# Tuning the volume per atom of TiSi2O6 (C2) through the strain along [010] under uniaxial stress

We want to find the strain along [010] under uniaxial stress at which the volume per atom of TiSi2O6 (C2) reaches 14.95 Å³, within 0.02 Å³. To answer this, we run MACE-MPA-0 calculations in MACE 0.3.16. We are restricted here to a fixed set of settings, namely -3.6, -2.4, -1.2 and 0 %.

The first run, at -1.2 %, gives 15.08 Å³. We know that stretching a crystal usually gives it more volume. With the current value too high, this points to -2.4 % as the next setting, and the run there gives 14.94 Å³. This meets the target: at -2.4 % the value is 14.94 Å³, against the target of 14.95 Å³. The search took two runs. An interpolation between the runs places 14.95 Å³ exactly at about -2.31 %.